## Target minimum direct gap for MgCN2 (R-3m): search over strain along [0001] under uniaxial stress

At which strain along [0001] under uniaxial stress does the minimum direct gap of MgCN2 (R-3m) come to 6.377 eV, within 0.008 eV? Calculations with G0W0@PBE in VASP are used to answer this. The crystal structures had been relaxed beforehand with HSE06. Runs can be performed at -3, -2, -1 and 0 %, and at no other setting.

The first run, at 0 %, gives 6.551 eV. The first run used the extreme setting at one end of the available range, and its value was already too high. Only settings on one side of it could therefore bring the value down, and the next run used -1 %, which gave 6.502 eV. A straight line through the last two runs reaches the target at about -3.6 %. The nearest available setting is -3 %, which gives 6.381 eV. The result agrees with the target of 6.377 eV within the tolerance, so no further runs were made.